**BP (wurtzite): adjusting biaxial strain in the (0001) plane to reach a chosen strain normal to the plane**

The question here is which biaxial strain in the (0001) plane gives BP (wurtzite) a strain normal to the plane of 0.22 %, within 0.02 %. We calculate the strain normal to the plane with PBE, using VASP 6.6.1. For this question, the available settings are -2, -1, +1 and +2 %, and we cannot compute any values in between.

We start at +2 % and obtain -0.18 %. The current value is too low, and a crystal that is stretched in a plane usually gets thinner across it. The next setting is therefore +1 %. It returns -0.10 %. Drawing a straight line through the last two results, we place the target at about -3.0 %. At -2 %, the nearest setting we can use, the result is 0.23 %. The result falls within the tolerance, so no further run is needed.